The question addressed here is at which biaxial strain in the (001) plane the band gap of ZnS (zinc blende) equals 1.852 eV to within 0.010 eV. Calculations with PBE in CP2K are used to answer it. The available runs are restricted to the settings -1.5, 0, +1.5 and +3 %.

At 0 %, the first run yields 1.978 eV. The result lies above the target. To establish the direction, a second calculation is carried out at -1.5 %, which yields 1.990 eV. Since the last step increased the distance to the target, the setting is changed to +1.5 %, on the opposite side. The result is 1.850 eV. The result agrees with the target of 1.852 eV within the tolerance, so no further run is needed.